Question: at which strain along [001] under uniaxial stress does the band gap of InAlSb2 (P-4m2) reach 0.89 eV, within 0.01 eV? Calculations with r2SCAN in VASP 6.6.1 answer it. We can run at 0, +0.8, +1.6 and +2.4 % only.

A first run at +2.4 % yields 0.81 eV. The opening run took the outermost setting and fell short of the target. This leaves a single direction open. Moving to +1.6 % gives 0.85 eV. From the last two runs, a straight line points to about +0.80 %. Running at the nearest setting, +0.8 %, gives 0.89 eV. That is close enough to the target of 0.89 eV, and the search stops after three runs.

In order of execution, the runs described above were:

```
strain (%)  band gap (eV)
2.4                  0.81
1.6                  0.85
0.8                  0.89
```